Searching crystals of three elements for a given mean nearest-neighbour distance

Target: a mean nearest-neighbour distance of 2.69 Å, within 0.02 Å. Candidates: 14 crystals of three elements. Each is calculated in turn with optB86b-vdW in VASP 6.6.1.

Known mean atomic mass of the candidates:

| candidate | structure | mean atomic mass (u) |
|---|---|---|
| TiTaC2 | P4/mmm | 63.2 |
| KWO3 | cubic perovskite | 54.2 |
| ZrRu3C | Pm-3m | 81.3 |
| Cr6GeSn | P-3m1 | 62.9 |
| AlInP2 | R3m | 50.9 |
| Zr2FeNi3 | R-3m | 69.1 |
| Sn4PbSe5 | I4/mmm | 107.7 |
| VMoN2 | P-6m2 | 43.7 |
| MgGeP2 | P-4m2 | 39.7 |
| ReWS4 | P-3m1 | 83.0 |
| CuPdSn2 | P-3m1 | 101.8 |
| LaNi3Cu2 | P6/mmm | 73.7 |
| VNi4Mo | Pmmm | 63.6 |
| CoCuSn2 | P-3m1 | 90.0 |

Earlier results for crystals of three elements show that those with a higher mean atomic mass mostly have a larger mean nearest-neighbour distance. This guides the choice of candidate.

1. The first candidate is KWO3, with a mean nearest-neighbour distance of 2.13 Å.
2. Too low. Next comes CuPdSn2, with a higher mean atomic mass of 101.8 u. Result: 2.69 Å.

This is the crystal that was looked for, so the search ends.